### Tuning the volume per atom of Ge (diamond) by share of Ge replaced by Sn

To find the share of Ge replaced by Sn at which Ge (diamond) had a volume per atom of 31.57 Å³, within 0.60 Å³, a series of PBE calculations was run in Quantum ESPRESSO 7.5. Runs could be performed only at 0, 25, 62.5, 75 and 100 %.

At 25 %, the first run gave 26.86 Å³. The value was too low. Since one run alone did not show which way to go, a second run followed at 62.5 %, giving 31.53 Å³. This met the target within the tolerance, which concluded the search.